At which biaxial strain in the (0001) plane does the minimum direct gap of Li2TaNbO6 (R-3) reach 3.847 eV, within 0.008 eV? Calculations with mBJ in VASP 6.6.1 answer this. The crystal structures were relaxed beforehand with PBE. The accessible settings are limited to -1, 0, +1 and +2 %.

The first run, at +1 %, gives 3.802 eV.

Since the result is too low and the direction is not yet known, a second run at 0 % follows, giving 3.850 eV.

The target 3.847 eV is met within the tolerance, which ends the search after two runs.

Between the runs, interpolation gives 3.847 eV at about +0.06 %.